We look for the strain along [0001] under uniaxial stress that brings the mean nearest-neighbour distance of AlIn2P3 (P3m1) to 2.479 Å, allowing a tolerance of 0.001 Å. The calculations use GFN1-xTB in tblite. Calculations are available only at -1.6, -0.8, 0, +0.8 and +1.6 %, so the answer has to be one of these settings.

A first calculation at 0 % yields 2.487 Å. Because stretching a crystal usually moves its atoms apart and the current value is too high, the search moves to -0.8 %. The result there is 2.483 Å. Fitting a straight line to the last two runs puts the target at about -1.60 %. We take -1.6 %, as close as we can get, and find 2.479 Å. We have thus reached 2.479 Å within the tolerance, and the search finishes here.